Which of 8 crystals of space group I4/mmm that contain arsenic has a density of states near the Fermi level of 0.419 states/eV per atom, within 0.008 states/eV per atom? Candidates are calculated one at a time with r2SCAN in the unnamed code. Structures were relaxed beforehand with PBEsol.

Known mean atomic mass for all candidates:

| candidate | mean atomic mass (u) |
|---|---|
| CaFe2As2 | 60.3 |
| BaCu2As2 | 82.9 |
| BaAg2As2 | 100.6 |
| BaPd2As2 | 100.0 |
| KFe2As2 | 60.1 |
| EuFe2As2 | 82.7 |
| BaFe2As2 | 79.8 |
| BaCo2As2 | 81.0 |

Within crystals of space group I4/mmm that contain arsenic, earlier results mostly pair a higher mean atomic mass with a lower density of states near the Fermi level. The selection follows this.

The search starts with BaAg2As2, whose density of states near the Fermi level comes out at 0.327 states/eV per atom. Below target, so the next pick is BaPd2As2, whose mean atomic mass, 100.0 u, is lower. Result: 0.423 states/eV per atom. Close enough to 0.419 states/eV per atom. This crystal is the one, found after two runs.